**Using isotropic strain to adjust the band gap of ZnS (wurtzite)**

The question is this. At which isotropic strain does the band gap of ZnS (wurtzite) reach 1.72 eV, within 0.03 eV? We answer it with calculations using PBE in the unnamed code. The choice is restricted. Runs are possible at -2.37, -1.36, 0, +1.38 and +2.93 %, and not at values in between.

The search begins at 0 %, and this run gives 2.07 eV. We are above the target so far. To learn which way to go, we calculate at -1.36 % as well, which gives 2.26 eV. Drawing a straight line through the last two results, we expect the target near +2.5 %. We run at +2.93 %, the closest setting available, and obtain 1.70 eV. This meets the target of 1.72 eV within the tolerance. The search took three runs.